The question here is which of 12 crystals of four elements reaches a maximum zone-centre phonon frequency without LO shift of 225 cm⁻¹, within 20 cm⁻¹. Candidates are calculated one after the other with PET-OMat-S, using UPET 0.3.1.

Each candidate's mean atomic mass was available from the start and is listed below.

```
candidate	mean atomic mass (u)
ZnInAgTe3 (Cm)	111.8
GdYPt2Bi2 (R3m)	175.7
CoNiAu2Sn4 (P2/m)	123.3
La2YAlO6 (P4/mmm)	49.0
Al4SbAsP2 (Amm2)	45.8
TiCoPtMo (F-43m)	99.5
ZrHf2TiN4 (I4/mmm)	69.0
AlAuSeS (R3m)	83.7
ZrMo2CN2 (Imm2)	53.9
Na2Au2GePb (Cm)	120.0
Mg2Cd2Te3Se (Pmmm)	91.9
Ti4TeSe2S5 (Cm)	53.1
```

Among crystals of four elements, earlier results suggest that the maximum zone-centre phonon frequency without LO shift mostly falls as the mean atomic mass rises. The search uses this to choose the next candidate. The search begins with Ti4TeSe2S5, which gives 346 cm⁻¹. That is above the target. The next candidate therefore has a higher mean atomic mass: ZrHf2TiN4, at 69.0 u, which gives 522 cm⁻¹. ZrHf2TiN4 did not follow the rule of thumb: its result lies further from the target. The mean atomic mass is therefore not all that matters. The search goes on. To bring the result down, the search picks a crystal with a higher mean atomic mass: CoNiAu2Sn4 (123.3 u). It gives 226 cm⁻¹. The search stops here, since this crystal is the one that was looked for.